### Ta2WMo2 (Fmmm): determination of the biaxial strain in the (001) plane required for a specified density

We require the biaxial strain in the (001) plane that brings the density of Ta2WMo2 (Fmmm) to 14.6 g/cm³ (tolerance 0.1 g/cm³). Runs were made with LAMMPS 22 Jul 2025 at the EAM level. The settings that can be calculated are -1.5, 0, +1.5 and +3 %. Values in between cannot be run.

A first calculation at 0 % yields 14.8 g/cm³.

The value so far is too high. Since stretching a crystal usually lowers its density, the next setting is +3 %, on the side this indicates. It gives 14.3 g/cm³.

Drawing a straight line through the two most recent results puts the target near +1.2 %. At +1.5 %, the closest available setting, the result is 14.6 g/cm³.

This meets the target of 14.6 g/cm³ within tolerance. The search is complete after three runs.

The runs described above are listed below in the order in which they were carried out.

| strain (%) | density (g/cm³) |
|---|---|
| 0 | 14.8 |
| 3 | 14.3 |
| 1.5 | 14.6 |